This section determines the thickness of a film with (11-20) faces at which NaBiS2 (R-3m) attains a mean nearest-neighbour distance of 2.6939 Å, with a tolerance of 0.0060 Å. All runs use PBEsol in GPAW 26.7.0. Only the settings 4, 8, 12 and 16.1 Å can be computed.

The first run, at 12 Å, gives 2.6613 Å. The result lies below the target. A single run cannot reveal the trend, so the next run is at 16.1 Å. The value there is 2.6918 Å. This lies within the tolerance. The search ends here.